At which share of Ni replaced by Pt does the Debye temperature of NiSi2 (fluorite) reach 456.6 K, within 10.0 K? This is answered here by calculations with PET-OMAD-S in UPET 0.3.1. For reference, the available settings are 0, 25, 75 and 100 %, and no others.

We begin at 100 %, which gives 220.8 K. Since the first run already used the outermost setting and fell short, only one side of the range is left to try. With 25 %, the value comes out at 345.4 K. The value moved toward the target but did not reach it. Going further, to 0 %, gives 453.2 K. This falls within the tolerance, so the search is complete.